### A screen of crystals that contain phosphorus for a chosen density

This search covered 12 crystals that contain phosphorus and sought a density of 4.462 g/cm³, within 0.300 g/cm³. Each candidate was calculated individually with PET-OMAD-S using UPET 0.3.1.

The following table contains the mean atomic mass of all candidates, which was known in advance.

```
candidate    structure  mean atomic mass (u)
Al5As2P3           R3m                 37.77
CoWP              Pnma                 91.25
Ga3In4As2P5        R3m                 69.51
In5As2PN2          R3m                 78.29
LiLaSnP2          Pmmm                 65.30
In3Sb2P         I4/mmm                103.16
Al5GaAs5P           Pm                 50.85
K4PBr             R-3m                 44.54
Ta3NbP4             C2                 94.96
Sc5Al2P7          C2/m                 35.40
Cd3P2            Pn-3m                 79.84
Al2GaPN2          P3m1                 30.45
```

For crystals that contain phosphorus, earlier results indicated that the density was mostly higher when the mean atomic mass was higher. The choice of candidates followed this trend.

The search started with Cd3P2 and obtained 5.719 g/cm³.

The value lay above the target, and the search moved to a lower mean atomic mass. The candidate LiLaSnP2, with a mean atomic mass of 65.30 u, gave 5.284 g/cm³.

The last two results, joined by a straight line, pointed to a mean atomic mass of about 37.82 u. Among those left, Al5As2P3 was closest at 37.77 u, and it gave 2.931 g/cm³.

From a straight line through the two latest results, the target was expected near a mean atomic mass of 55.68 u. We therefore calculated Al5GaAs5P, with 50.85 u, and obtained 3.763 g/cm³.

The interval from 50.85 u to 65.30 u in mean atomic mass was indicated by the results and the search rule as the location of the wanted crystal. No untried candidate lay within it, so the search was closed. The closest computed value was that of Al5GaAs5P, 3.763 g/cm³.